Finding a target band gap among crystals of three elements

The runs below search 9 crystals of three elements for one whose band gap is 2.755 eV, allowing 0.100 eV either way. Each run covers one candidate and uses LDA+U in GPAW 26.7.0. The calculations use structures that had first been relaxed with r2SCAN. The table below lists the mean atomic mass of each candidate, which was known before the search began.

| candidate | structure | mean atomic mass (u) |
|---|---|---|
| Cu2PbO2 | I4_1/amd | 73.3 |
| KCoF3 | P4/mmm | 31.0 |
| BiFeO3 | R3m | 62.6 |
| AlAuO2 | P3m1 | 64.0 |
| MgCoO2 | R-3m | 28.8 |
| ScVO4 | I4_1/amd | 26.6 |
| BaCoO3 | P6_3/mmc | 48.9 |
| MnSeO4 | Cmcm | 33.0 |
| ScBiO3 | R3m | 60.4 |

Within crystals of three elements, previous results show an opposite trend between the two properties: as the mean atomic mass increases, the band gap mostly decreases. The next candidate is chosen with this in mind.

1. KCoF3 is calculated first, with a result of 1.942 eV.
2. To bring the result up, the search picks a crystal with a lower mean atomic mass: ScVO4 (26.6 u). It gives 2.776 eV.

This is the crystal that was looked for, found after two runs.